Our goal here is a lattice parameter a of 4.854 Å for BeS (zinc blende), within 0.050 Å. We vary the share of S replaced by O and calculate each setting with HSE06 in VASP 6.6.1. Here the calculations cover 0, 25, 75 and 100 % and no other settings.

The first run, at 25 %, gives 4.593 Å. We're below the target, but with a single run we can't tell which direction helps. So we run at 100 % and get 3.791 Å. Fitting a straight line to the last two results, we land at roughly 1 %. The closest setting is 0 %, and there we get 4.851 Å. We now hit 4.854 Å within the tolerance, which finishes the search after three runs.